Searching crystals of two elements for a crystal with a chosen minimum direct gap

This search aims to find which of 12 crystals of two elements reaches a minimum direct gap of 2.74 eV, to within 0.10 eV. The calculations use PBEsol in Quantum ESPRESSO, one crystal after another. The structures themselves were not optimized in this step but had already been relaxed with PBE.

The mean atomic mass of all candidates is already available and is shown below.

```
candidate  structure  mean atomic mass (u)
Rh2O3           R-3c                 50.76
TiO2          rutile                 26.62
GeTe             R3m                100.11
TeO2        P4_32_12                 53.20
RuS2            Pa-3                 55.06
AlN         wurtzite                 20.49
SiGe             R3m                 50.36
TiO2            Pbca                 26.62
ZrO2          P2_1/c                 41.07
CdSe2           Pa-3                 90.12
LaBr3         P6_3/m                 94.66
Al2O3           C2/m                 20.39
```

Among crystals of two elements, the mean atomic mass and the minimum direct gap tend to move in opposite directions in earlier results, so a higher mean atomic mass points to a smaller minimum direct gap. This helps decide where to look. First in line is Al2O3, with a calculated minimum direct gap of 4.62 eV. Since the value is above the target, the search moves to a crystal with a higher mean atomic mass, namely TeO2 (53.20 u), which gives 2.81 eV. The result sits close enough to the target to settle the matter, and the search ends with this crystal after two runs.